Screening of crystals that contain magnesium for a given elastic constant C11

This section searches 13 crystals that contain magnesium for an elastic constant C11 of 213.68 GPa ± 9.00 GPa. Calculations use PET-OMAD-S in UPET, one candidate at a time. For each candidate, the mean nearest-neighbour distance from earlier calculations is listed below.

<table>
<tr><th>candidate</th><th>mean nearest-neighbour distance (Å)</th></tr>
<tr><td>MgSe (rock salt)</td><td>2.723</td></tr>
<tr><td>SrMg2 (P6_3/mmc)</td><td>3.344</td></tr>
<tr><td>MgCu2N2 (P-3m1)</td><td>2.019</td></tr>
<tr><td>CsKMgTe2 (P-4m2)</td><td>3.176</td></tr>
<tr><td>MgZn4Te5 (R3m)</td><td>2.642</td></tr>
<tr><td>MgTiO3 (R-3)</td><td>1.898</td></tr>
<tr><td>MgTe (zinc blende)</td><td>2.787</td></tr>
<tr><td>MgRuAs2 (R3m)</td><td>2.404</td></tr>
<tr><td>Na4MgAg (I422)</td><td>3.109</td></tr>
<tr><td>MgZn2Se2S (I-4m2)</td><td>2.413</td></tr>
<tr><td>MgCu3 (R-3m)</td><td>2.549</td></tr>
<tr><td>MgGeN2 (R3m)</td><td>1.877</td></tr>
<tr><td>SrMg2ZnIn (I4mm)</td><td>2.879</td></tr>
</table>

Among crystals that contain magnesium, a larger mean nearest-neighbour distance has mostly gone with a lower elastic constant C11 in earlier results, and the search uses this. For CsKMgTe2, the first candidate, the calculation gives 30.12 GPa. The value is too low. MgRuAs2, whose mean nearest-neighbour distance is smaller at 2.404 Å, is calculated next and gives 54.24 GPa. Since the value is below the target, MgGeN2 is chosen for its smaller mean nearest-neighbour distance (1.877 Å). Result: 249.42 GPa. Fitting a straight line to the last two points gives a mean nearest-neighbour distance of about 1.974 Å. MgCu2N2, at 2.019 Å, is the nearest match left. It yields 216.81 GPa. The result matches 213.68 GPa, so this crystal is the one sought. The search ends after four runs.